We ask at which biaxial strain in the (11-20) plane the band gap of CdTe (wurtzite) reaches 0.45 eV, within 0.01 eV, and answer this with calculations using revPBE+SOC in GPAW 26.7.0. The structures we use had previously been relaxed with a different method, PBEsol. We restrict the runs to -2, -1, 0, +1 and +2 %, and no intermediate settings are computed.

A first run at −2 % returns 0.63 eV. With the first run at the edge of the range and its value too high, every remaining candidate lies on one side. The search turns to −1 % and obtains 0.62 eV. The last step goes the right way but not far enough, so the next run moves further, to 0 %, and gives 0.59 eV. The last step helps but does not reach the target. Moving on to +1 % yields 0.52 eV. The two most recent runs define a straight line that meets the target at about +2.0 %. The run at +2 %, the nearest available setting, gives 0.45 eV. The value now falls within the tolerance, which ends the search after five runs.